Calculations with PBE+D4 in CP2K, one candidate at a time, are used to find which of 10 crystals of three elements has a volume per atom of 21.735 Å³, allowing 0.700 Å³. What is known beforehand is the mean atomic mass of each crystal, listed in the table below.

```
candidate,mean atomic mass (u)
CsAgO (I4/mmm),85.6
Al2AsP (P-4m2),40.0
BiSbTe3 (R3m),142.7
Sb2Te2Se (R3m),115.5
Cd4Cu7Ag (Amm2),83.5
Rb3NaBr4 (Pm-3m),74.9
KZnP (P6_3/mmc),45.2
Zn3CdO4 (Amm2),46.6
GaAlAs2 (P-4m2),61.6
Zn3CdS4 (Amm2),54.6
```

Past results for crystals of three elements suggest that a higher mean atomic mass mostly comes with a larger volume per atom. The search leans on that tendency when picking candidates.

To start with, BiSbTe3 is calculated and gives 32.961 Å³.

That is too high, so the next candidate should have a lower mean atomic mass: CsAgO, with 85.6 u. It gives 27.632 Å³.

Since the value is above the target, the search moves to a crystal with a lower mean atomic mass, namely Zn3CdS4 (54.6 u), which gives 22.057 Å³.

That falls inside the tolerance, so this is the crystal the search set out to find.